Among 11 crystals of three elements, I searched for one whose minimum direct gap equals 0.9 eV to within 0.1 eV, using SCAN calculations in VASP 6.6.1, one candidate at a time.

The mean atomic mass of each candidate is already known and is listed in the following table.

| candidate | structure | mean atomic mass (u) |
|---|---|---|
| Sr2HfO4 | I4/mmm | 60 |
| B2BiAs | P-4m2 | 76 |
| YAl2N3 | P3m1 | 31 |
| LuAuSn | half-Heusler | 164 |
| Al2InP3 | I-4m2 | 44 |
| In5As2P3 | I-4m2 | 82 |
| HfSnO4 | Cmmm | 60 |
| HfSnO4 | Cc | 60 |
| Cs2SnCl6 | Fm-3m | 66 |
| CsMgF3 | cubic perovskite | 43 |
| ZrHfO4 | R-3m | 56 |

Among crystals of three elements, a higher mean atomic mass has mostly gone with a smaller minimum direct gap in earlier results, and I chose candidates accordingly.

1. The minimum direct gap of Sr2HfO4, the first candidate, is 4.4 eV.
2. Since the result exceeds the target, the next candidate has a higher mean atomic mass. I took In5As2P3 (82 u) and obtained 0.5 eV.
3. Drawing a straight line through the two most recent results gives a mean atomic mass of roughly 80 u. I therefore calculated B2BiAs (76 u), the nearest candidate left, and obtained 0.9 eV.

With this result, the crystal meets the target value 0.9 eV, and no further candidates were needed.